From a set of 12 crystals of space group Pm, a crystal with a maximum zone-centre phonon frequency without LO shift of 758 cm⁻¹ is sought, with a tolerance of 10 cm⁻¹. The maximum zone-centre phonon frequency without LO shift is computed for one candidate at a time using PET-OMat-S in UPET 0.3.1.

The mean nearest-neighbour distance of each candidate is known from earlier calculations and is listed below.

| candidate | mean nearest-neighbour distance (Å) |
|---|---|
| PdIrSiGe | 2.460 |
| Ni2Pd2PtSi3 | 2.341 |
| ZrIrMo2Si4 | 2.492 |
| ZrNbNi2 | 2.599 |
| ZrCu2PbSe4 | 2.519 |
| Co2Ni2Si3Ge | 2.294 |
| V3Ni4Si | 2.439 |
| Co2PdIrGe4 | 2.421 |
| Sb2Te2Se | 2.949 |
| Hf3Ni4Si | 2.507 |
| YAlGa2N4 | 1.956 |
| Ti3PtSi3Ge | 2.557 |

Among crystals of space group Pm, a larger mean nearest-neighbour distance has mostly been found together with a lower maximum zone-centre phonon frequency without LO shift in earlier results, and the search is directed accordingly.

Starting with ZrNbNi2, the result obtained is 238 cm⁻¹. This is too low, so a crystal with a smaller mean nearest-neighbour distance is chosen next: YAlGa2N4, with a mean nearest-neighbour distance of 1.956 Å. It gives 760 cm⁻¹. With this result the search is complete after two runs. The crystal matches 758 cm⁻¹ within the tolerance.